At which biaxial strain in the (001) plane does the mean nearest-neighbour distance of MnCdGeO4 (Imma) come to 2.0085 Å, within 0.0006 Å? We answer this with MACE-MPA-0 calculations in MACE 0.3.16. Calculations are available only at -1.2, 0, +1.2 and +2.4 %.

At 0 %, the first calculation yields 2.0046 Å. The value so far is too low. Since stretching a crystal usually moves its atoms apart, the next run used +1.2 %, which gave 2.0084 Å. The target of 2.0085 Å is thus met within the tolerance, and the search stops here.